# AlGa4As4P (Imm2): finding the share of Ga replaced by In that gives the wanted estimated Vickers hardness

Here we look for a share of Ga replaced by In that brings the estimated Vickers hardness of AlGa4As4P (Imm2) to 4.59 GPa. The tolerance is 0.05 GPa. The runs use PET-OMat-S in UPET. Pick from 25, 50, 75 and 100 %. Those are the only settings we can run.

We start at 25 %. The result is 5.42 GPa.

Since the first setting was at the end of the list and gave a value that is too high, the remaining settings all lie on one side. We take 75 %. The result is 4.62 GPa.

Good, that is within the tolerance. No more runs are needed.